This section looks among 10 crystals that contain aluminium for one whose minimum optical phonon frequency lies within 2.00 cm⁻¹ of 54.08 cm⁻¹. Each candidate was calculated in turn with PET-MAD-S 1.6 in UPET 0.3.1. I list below the bulk modulus of the candidates, as known from earlier calculations.

| candidate | bulk modulus (GPa) |
|---|---|
| AlIn2Bi3 (P3m1) | 38 |
| Al4GaAs2P3 (Imm2) | 74 |
| NaAlGa3 (P6/mmm) | 46 |
| Al5AgWMo (P4/mmm) | 143 |
| AlGa2P3 (I-4m2) | 79 |
| Zr5Al2C3 (R-3m) | 128 |
| YAlGa2N4 (P-42m) | 166 |
| AlGa2Sb2P (P3m1) | 56 |
| SrAl2Ga2 (Imm2) | 53 |
| Al2InAsP4 (P3m1) | 70 |

Earlier results show a tendency among crystals that contain aluminium: a higher bulk modulus mostly goes with a higher minimum optical phonon frequency. This served as a guide for the choice.

A first calculation for AlIn2Bi3 gave 27.57 cm⁻¹.

To bring the value up, I chose Al2InAsP4, whose bulk modulus is higher at 70 GPa. Its result was 53.82 cm⁻¹.

Its value matches the target of 54.08 cm⁻¹ within the tolerance, so this is the crystal I was looking for.